**Progress report: searching crystals of space group P4mm that contain oxygen for a chosen formation energy**

This search covers 15 crystals of space group P4mm that contain oxygen. The aim is a formation energy of -3.195 eV/atom, with a tolerance of 0.080 eV/atom, and the formation energy is computed with PBEsol in Quantum ESPRESSO 7.5 for one candidate at a time.

Below are the values of mean nearest-neighbour distance for all candidates, as obtained in earlier calculations.

```json
[
  {"candidate": "WSO6", "mean nearest-neighbour distance (Å)": 1.600},
  {"candidate": "BaSrZrTiO6", "mean nearest-neighbour distance (Å)": 2.140},
  {"candidate": "Ba2TiSnO6", "mean nearest-neighbour distance (Å)": 2.132},
  {"candidate": "Zr2SnPb3O9", "mean nearest-neighbour distance (Å)": 2.138},
  {"candidate": "SrNbNO2", "mean nearest-neighbour distance (Å)": 2.055},
  {"candidate": "ZrSnO3", "mean nearest-neighbour distance (Å)": 2.093},
  {"candidate": "Ca2ZrTiO6", "mean nearest-neighbour distance (Å)": 1.992},
  {"candidate": "BaSrHfTiO6", "mean nearest-neighbour distance (Å)": 2.145},
  {"candidate": "Ti2SnPb3O9", "mean nearest-neighbour distance (Å)": 2.039},
  {"candidate": "Ba3ZrTi2O9", "mean nearest-neighbour distance (Å)": 2.146},
  {"candidate": "CsNbO3", "mean nearest-neighbour distance (Å)": 2.104},
  {"candidate": "WTeO6", "mean nearest-neighbour distance (Å)": 1.862},
  {"candidate": "SrZrO3", "mean nearest-neighbour distance (Å)": 2.158},
  {"candidate": "AlCuO2", "mean nearest-neighbour distance (Å)": 1.926},
  {"candidate": "CaZrO3", "mean nearest-neighbour distance (Å)": 2.084}
]
```

Earlier results for crystals of space group P4mm that contain oxygen show that those with a larger mean nearest-neighbour distance mostly have a lower formation energy. We use this to guide the choice of candidates.

1. We started with Zr2SnPb3O9, which gives -2.187 eV/atom.
2. Too high. We therefore moved to a larger mean nearest-neighbour distance and took Ba3ZrTi2O9, with 2.146 Å. It yields -3.253 eV/atom.

The result lies close enough to -3.195 eV/atom, which makes this crystal the one we wanted. The search ended after two runs.